### Search over pressure for a set minimum direct gap of AgPbBrO (P4/nmm)

Goal for AgPbBrO (P4/nmm): find the pressure that gives a minimum direct gap of 1.325 eV, to within 0.020 eV. Runs are done in VASP 6.6.1 at the HSE06 level. Geometries come from an earlier relaxation with r2SCAN+rVV10. The available settings are 0, 1, 2, 3 and 4 GPa, and no others can be run.

At 4 GPa the result is 1.557 eV.

Too high on the first run, which already used an extreme setting. The remaining choices all lie on one side. Trying 2 GPa: 1.330 eV.

Target reached, and the search ends after two runs.